### Finding the strain along [001] under uniaxial stress that brings V2W3 (C2/m) to a chosen mean nearest-neighbour distance

This search asks which strain along [001] under uniaxial stress gives V2W3 (C2/m) a mean nearest-neighbour distance of 2.604 Å, to within 0.001 Å. Each step is a PBEsol calculation in VASP. Each candidate setting must come from this list: 0, +1.2, +2.4 and +3.6 %.

The search opens at +1.2 % with a result of 2.599 Å. We are below the target but cannot yet tell which way to move, so the next run uses +3.6 % and returns 2.593 Å.

Drawing a straight line through the two latest points puts the target near -0.8 %. At 0 %, the nearest setting we can use, the value is 2.604 Å. The value falls inside the tolerance around the target, which ends the search after three runs.

The following table collects each calculation from the text, in the sequence in which it ran.

```
strain (%)  mean nearest-neighbour distance (Å)
1.2                                       2.599
3.6                                       2.593
0                                         2.604
```